**The Fermi velocity of LuAu (CsCl type) as a function of biaxial strain in the (001) plane**

The question here concerns LuAu (CsCl type): for what biaxial strain in the (001) plane is its Fermi velocity equal to 6.97 ×10⁵ m/s, within 0.01 ×10⁵ m/s? I address it with LDA, as implemented in PySCF. I did not relax the structures with the method used for the properties but beforehand, with r2SCAN. Calculations are available only at the following settings: 0, +1, +2 and +3 %.

The first run, at 0 %, gives 7.07 ×10⁵ m/s. I began at one end of the range of settings, and the result there was too high. All remaining candidates lie on the opposite side, so the second run uses +2 %. It gives 6.87 ×10⁵ m/s. A linear estimate from the last two results places the target near +1.0 %. I therefore ran at +1 %, the closest setting available, which gives 6.97 ×10⁵ m/s. That is close enough to 6.97 ×10⁵ m/s, and the search is complete.